The aim is to find the biaxial strain in the (0001) plane at which the density of FeMoSn (P6_3/mmc) reaches 9.498 g/cm³, to within 0.020 g/cm³. Calculations with PET-OMat-S in UPET 0.3.1 are used for this. The choice of setting is confined to -3, -2, -1 and 0 %.

The search starts at −3 %, which gives 9.867 g/cm³. −1 % is chosen next because the value is too high and stretching a crystal usually lowers its density. It gives 9.622 g/cm³. A linear estimate from the last two runs puts the target near 0.0 %. The closest setting available, 0 %, gives 9.495 g/cm³. That meets the target of 9.498 g/cm³ within the tolerance, and the search stops after three runs.